# Crystals that contain rhodium: locating a crystal with a prescribed density of states near the Fermi level

To identify a crystal with a density of states near the Fermi level of 0.721 states/eV per atom (tolerance 0.040 states/eV per atom) among 11 crystals that contain rhodium, WC calculations were run in FLEUR for one candidate at a time. The geometries used here were taken from earlier relaxations with PBEsol. The mean atomic mass was already known for every candidate and is listed below.

| candidate | structure | mean atomic mass (u) |
|---|---|---|
| Pt2RhIr | P3m1 | 171.32 |
| Al2RhRu | P4/mmm | 64.49 |
| Co4Rh | R-3m | 67.73 |
| CuAg2Rh | P4/mmm | 95.55 |
| CaRh2Si2 | I4/mmm | 60.41 |
| Al3Rh | P-6m2 | 45.96 |
| SrRh2 | cubic Laves | 97.81 |
| Mn2GaRh | P4/mmm | 70.63 |
| MnGaNiRh | Pmmm | 71.57 |
| NiRh2 | I4/mmm | 88.17 |
| Rh3Mo2 | P-3m1 | 100.13 |

Earlier results for crystals that contain rhodium showed that those with a higher mean atomic mass mostly had a higher density of states near the Fermi level. This guided the choice of candidates. The first candidate was Al2RhRu, for which the density of states near the Fermi level came out as 0.397 states/eV per atom. The value was below the target. A crystal with a higher mean atomic mass, NiRh2 at 88.17 u, was calculated next and yielded 1.715 states/eV per atom. Fitting a straight line to the last two points gave a mean atomic mass of roughly 70.31 u for the target. The candidate nearest to this, Mn2GaRh (70.63 u), gave 0.727 states/eV per atom. This crystal met the requirement, and the search ended after three runs.